## Lattice parameter a of AlGaPN (R3m) as a function of pressure

Calculations with r2SCAN in the unnamed code are used to determine the pressure at which AlGaPN (R3m) has a lattice parameter a of 3.4415 Å, within 0.0040 Å. Because the runs were restricted to 0, 2.5, 5 and 10 GPa, intermediate settings are not considered here.

At 0 GPa, the initial calculation yields 3.4669 Å.

As the result is too high and pressure usually shortens the lattice parameters, the search moves to 2.5 GPa. That run gives 3.4429 Å.

In total two runs were needed, as this result falls within the tolerance.